## Finding the thickness of a film with (110) faces that gives LiInO (P4/mmm) a chosen surface energy

For LiInO (P4/mmm), we search for the thickness of a film with (110) faces that gives a surface energy of 0.644 J/m² within 0.004 J/m². The calculations use LDA in VASP 6.6.1. Only the settings 4.1, 6.2, 8.3 and 10.4 Å are open to calculation.

A first calculation at 4.1 Å gives 0.683 J/m².

A first result above the target at the outermost setting leaves only one direction open. The search therefore turns to 6.2 Å and finds 0.643 J/m². The value falls within the tolerance, and the search concludes here.